For GaAlN2 (P4/mmm), the biaxial strain in the (001) plane is sought at which the minimum direct gap equals 3.57 eV to within 0.05 eV. The calculations employ HSE06@PBE and were run in GPAW. The geometries were not relaxed in the present calculations. They had been relaxed earlier with PBEsol. It should be noted that results can be obtained only at -2.4, -1.2, 0, +1.2 and +2.4 %.

The initial run was made at 0 % and produced 3.46 eV. The value falls short of the target, but from one run it cannot be told which way to go. A second calculation at -1.2 % was carried out for this reason and yielded 3.60 eV. The result is within the tolerance, so no further runs are required.